At what strain along [1-100] under uniaxial stress does Re (hcp) reach a volume per atom of 14.80 Å³, to within 0.01 Å³? To find out, we run EAM calculations in LAMMPS 22 Jul 2025 at several settings. You can choose from -1.6, -0.8, 0, +0.8 and +1.6 %. Other settings cannot be run.

Our first setting is 0 %, which gives 14.71 Å³.

The result so far is too low. Since stretching a crystal usually gives it more volume, the next run moves to +1.6 %, which gives 14.80 Å³.

The result falls within the tolerance, which completes the search.